**Matching a target longitudinal speed of sound within crystals that contain cadmium**

The task is to find, among 9 crystals that contain cadmium, one with a longitudinal speed of sound of 5.54 km/s ± 0.08 km/s. The candidates are calculated one after another with SevenNet-l3i5 in SevenNet. For each candidate, the table lists the mean nearest-neighbour distance obtained in earlier calculations.

| candidate | structure | mean nearest-neighbour distance (Å) |
|---|---|---|
| Cd2BiSbO6 | R3 | 2.1168 |
| MgCdO2 | P4/mmm | 2.2888 |
| CdS | zinc blende | 2.5723 |
| Cd2HgO3 | Cm | 2.2259 |
| ZnCdSi2As4 | I-4 | 2.4391 |
| Cd2Ge2Bi2AsP | P1 | 2.5586 |
| Zn2Cd2TeSe3 | Pmm2 | 2.5720 |
| MgZn2CdO4 | Pm | 2.0228 |
| Cd4SiGe3As4P4 | P1 | 2.4221 |

For crystals that contain cadmium, earlier results suggest that a larger mean nearest-neighbour distance usually comes with a lower longitudinal speed of sound, so the choice follows that trend. The first candidate is Zn2Cd2TeSe3. Its longitudinal speed of sound comes out as 3.62 km/s. The value is too low. Moving to a smaller mean nearest-neighbour distance, we calculate Cd2HgO3, whose mean nearest-neighbour distance is 2.2259 Å, and obtain 3.68 km/s. This is too low, so a crystal with a smaller mean nearest-neighbour distance is taken next: MgZn2CdO4, with 2.0228 Å. It gives 5.53 km/s. Since this value is within the tolerance of the target, the crystal is the one sought, found after three runs.